This search looked for the strain along [010] under uniaxial stress that brought the band gap of Nb2O5 (P2/m) to 4.104 eV, with a tolerance of 0.010 eV, using GLLB-SC in GPAW. Before these calculations, the structures had been relaxed with r2SCAN. Runs were possible only at the following settings: -3, -2, -1 and 0 %.

The first run, at 0 %, gave 3.809 eV.

The first run sat at one end of the range of settings and fell short of the target. With settings left on one side only, −2 % was chosen next. It gave 4.042 eV.

A straight line through the last two runs reached the target at about −2.5 %. The nearest setting available was −3 %, which gave 4.109 eV.

This met the tolerance, and no further runs were needed. In total, three runs were made.